The aim is to find the biaxial strain in the (0001) plane at which BAs (P6_3/mmc) has a density of 3.95 g/cm³ (within 0.02 g/cm³), using LDA calculations carried out with CP2K 2026.2. Only the settings -3, -1.5, 0, +1.5 and +3 % were accessible in the calculations.

Starting at 0 %, the calculation yields 4.06 g/cm³. It is known that stretching a crystal usually lowers its density. With the current value too high, +1.5 % is chosen next and yields 3.94 g/cm³. The result meets the target of 3.95 g/cm³ within the tolerance, which ends the search. To obtain 3.95 g/cm³ exactly, interpolation between the runs suggests a setting of about +1.37 %.